**Screening crystals that contain zinc for a target mean nearest-neighbour distance**

I have 10 crystals that contain zinc to choose from, and I want one with a mean nearest-neighbour distance of 3.086 Å within 0.030 Å. I compute the mean nearest-neighbour distance for one candidate at a time, with PET-OMat-S+D3(BJ) in UPET 0.3.1. The mean atomic mass of each candidate is already known and is listed below.

```
candidate	structure	mean atomic mass (u)
MgZnSiGeO6	R3	28.64
Zn2CdTe2Se	P3m1	96.22
CsZnSb	P-6m2	106.68
ZnBeTeS	R3m	58.51
ZnO	R3m	40.69
Nb2ZnCdS7	C2	53.46
ZnGeN2	P2_1/c	41.51
Zn2SiGeSe6	R3	70.53
HfZn2GeO6	R3	47.79
CdZnS2	P-4m2	60.48
```

Earlier results for crystals that contain zinc show that those with a higher mean atomic mass mostly have a larger mean nearest-neighbour distance, and I used this to guide my choice.

The first candidate is ZnO, with a mean nearest-neighbour distance of 1.989 Å. Since the result is too low, I moved to Zn2CdTe2Se, whose mean atomic mass is higher at 96.22 u. The result is 2.584 Å. The value is below the target. I therefore chose CsZnSb, with its higher mean atomic mass of 106.68 u, and got 3.083 Å. This crystal meets the target of 3.086 Å, and I stopped the search here.